For MgSc2GeO6 (P2_1/c), the pressure giving a lattice parameter b of 5.305 Å, within 0.003 Å, was sought. The runs used PBEsol in VASP 6.6.1. Runs were available for 0, 5, 10 and 15 GPa, and only for these.

A first run was made at 0 GPa. It gave 5.330 Å. 5 GPa was run next and gave 5.306 Å. It lay on the side indicated by physics, since pressure usually shortens the lattice parameters and the value so far had been too high. Since this met the target within the tolerance, the search was complete after two runs.